## Selecting from crystals that contain sodium by band gap

Sought is the one among 12 crystals that contain sodium whose band gap equals 2.4 eV within 0.2 eV. Each candidate is calculated in turn with PBE0@PBE using GPAW. The crystal structures were relaxed with PBEsol before these calculations. Already available for all candidates is the mean atomic mass, listed here.

```
candidate      structure  mean atomic mass (u)
NaClO4          P4_2/nmc                 20.41
Na2Se       antifluorite                 41.65
RbNaO             P4/nmm                 41.49
BaNa3Sr2P3          Amm2                 52.72
NaTlF2              R-3m                 66.34
NaS             P6_3/mmc                 27.52
Na2TaNbO6          Fm-3m                 41.58
NaH            rock salt                 12.00
Na9Sb2P             Immm                 40.12
Na2BrCl           P4/mmm                 40.33
NaLiS             P4/nmm                 20.66
Na3SbSe4           I-43m                 63.33
```

Guiding the choice is a trend seen in earlier results for crystals that contain sodium: a higher mean atomic mass mostly goes with a smaller band gap. For Na2Se, the first candidate, the result is 3.6 eV. Too high. Moving to a higher mean atomic mass, the next choice is BaNa3Sr2P3 (52.72 u), which yields 2.7 eV. This is too high, so a crystal with a higher mean atomic mass comes next: Na3SbSe4, whose mean atomic mass is 63.33 u. It gives 2.5 eV. That is close enough to 2.4 eV, so the search stops after three runs.